At which biaxial strain in the (001) plane does the volume per atom of BaTiO3 (Amm2) reach 12.37 Å³, within 0.02 Å³? Calculations with PET-MAD-S 1.6+D3(BJ) in UPET should answer this. Calculations can be done at -2.4, -1.6, -0.8 and 0 % and at no other setting.

Run one is at 0 % and yields 12.83 Å³. The value so far is too high. Since stretching a crystal usually gives it more volume, the next setting to try is -1.6 %. It gives 12.51 Å³. Going by a straight line through the last two results, the target should be near -2.30 %. At -2.4 %, the nearest setting, we get 12.36 Å³. Close enough to the target of 12.37 Å³. The search ends after three runs.

Here are the runs from this text, listed in order.

```
strain (%)  volume per atom (Å³)
0                          12.83
-1.6                       12.51
-2.4                       12.36
```